Dependence of the density of TaNb2C3 (Immm) on biaxial strain in the (001) plane, with a search for a set value

The aim is to find the biaxial strain in the (001) plane that brings the density of TaNb2C3 (Immm) to 9.979 g/cm³ within 0.010 g/cm³, using PBEsol calculations performed in SIESTA. The available runs are restricted to the settings 0, +0.5, +1 and +1.5 %.

A first calculation at 0 % gives 10.113 g/cm³. It is known that stretching a crystal usually lowers its density. With the present value too high, the appropriate next setting is +1 %, and it gives 9.973 g/cm³. This lies within the tolerance, and the search is complete after two runs.